The task is to find, among 10 films with (11-20) faces that contain nitrogen, a crystal whose ionisation energy is 5.72 eV, with a tolerance of 0.09 eV. Each candidate is calculated in turn using LDA in CP2K. All structures had first been relaxed with PBEsol, and the calculations were then done on them.

Previous calculations provide the band gap of each candidate, and the table below gathers them together.

| candidate | crystal structure | film | band gap (eV) |
|---|---|---|---|
| YScAlN3(11-20) | P3m1 | 6.4 Å | 1.306 |
| GaInN2(11-20) | P3m1 | 6.7 Å | 0.914 |
| AlIn2P2N(11-20) | P3m1 | 5.8 Å | 0.619 |
| In2AsN(11-20) | R3m | 3.9 Å | 1.296 |
| B2PN(11-20) | P3m1 | 7.2 Å | 0.967 |
| Ga2AsN(11-20) | P3m1 | 9.0 Å | 0.197 |
| TiAlN2(11-20) | P3m1 | 6.3 Å | 0.366 |
| NaSnN(11-20) | P6_3mc | 10.0 Å | 0.714 |
| AlN(11-20) | wurtzite | 6.2 Å | 2.889 |
| GaAlN2(11-20) | P3m1 | 4.7 Å | 1.588 |

The choice is guided by earlier results for films with (11-20) faces that contain nitrogen, in which those with a larger band gap mostly have a higher ionisation energy as well.

The first candidate is AlN(11-20), whose ionisation energy comes out as 6.08 eV. Since the value exceeds the target, the next candidate should have a smaller band gap. This is GaAlN2(11-20), at 1.588 eV, which yields 5.74 eV. So GaAlN2(11-20) is the crystal sought, with a value of 5.74 eV against 5.72 eV, found after two runs in all.